### Finding the biaxial strain in the (0001) plane at which ZrHfSe2S2 (P-3m1) reaches the wanted mean nearest-neighbour distance

The question here is at which biaxial strain in the (0001) plane the mean nearest-neighbour distance of ZrHfSe2S2 (P-3m1) reaches 2.6180 Å, within 0.0010 Å. I answered it with PBE+D3(BJ) calculations in VASP 6.6.1. I should say that runs are possible at -2, -1, 0, +1 and +2 % and at nothing in between.

The first run was at 0 %, with a result of 2.6111 Å. The value so far is too low. Since stretching a crystal usually moves its atoms apart, the next setting belongs on the side that corrects this, so I tried +1 %, which gives 2.6186 Å. This result is close enough to 2.6180 Å, so no further runs are needed. The search took two runs in total. An interpolation between the runs suggests that exactly 2.6180 Å would be reached near +0.92 %.